## The mean nearest-neighbour distance of crystals that contain selenium and the search for a prescribed value

It is asked which of 11 crystals that contain selenium has a mean nearest-neighbour distance of 1.7931 Å, within 0.0100 Å. The mean nearest-neighbour distance is calculated with PW91 in SIESTA 5.4.2 for one candidate at a time.

The following table gives the mean atomic mass of the candidates, which is available before any calculation is made.

```
candidate   structure  mean atomic mass (u)
Mg5Zn3Se8         R3m                    59
ZnHgSe2O8          Pm                    46
Cd4Se3S           R3m                    90
Sr2TiNbSe6     P4/mmm                    79
Na2Mg2SeC        Pmm2                    31
Ta2NbWSe8        P2/m                   106
Na4Au2SeC        Amm2                    72
Mg2HgSeS2        Imm2                    65
Zn5SeS4           R3m                    53
AlAgSeS           P-4                    61
ZnCdSe2           R3m                    84
```

In earlier results for crystals that contain selenium, the mean nearest-neighbour distance mostly rises with the mean atomic mass, a higher mean atomic mass going with a larger mean nearest-neighbour distance. This trend guides the selection.

The search begins with Mg5Zn3Se8, and its mean nearest-neighbour distance is found to be 2.7275 Å. The value is too high. The next candidate is therefore ZnHgSe2O8, whose mean atomic mass is lower, at 46 u, and for which 1.7921 Å is obtained. The target is met by ZnHgSe2O8, for which 1.7921 Å is obtained. In all, two runs were required.